Which biaxial strain in the (11-20) plane gives Al2GaAs3 (P3m1) a basal-plane lattice thermal conductivity at 300 K of 37.5 W/(m K) within 0.3 W/(m K)? Runs with PET-OMat-S in UPET answer this. Runs are possible only at 0, +0.8, +1.6 and +2.4 %.

Run 1 at 0 %: 39.1 W/(m K). +1.6 % is tried next, as the first run, made at the outermost setting, came out too high and left settings on one side only. Result: 35.6 W/(m K). A straight line through the last two runs reaches the target at about +0.73 %. The nearest available setting, +0.8 %, gives 37.6 W/(m K). The search is complete after three runs, as this result lies within tolerance.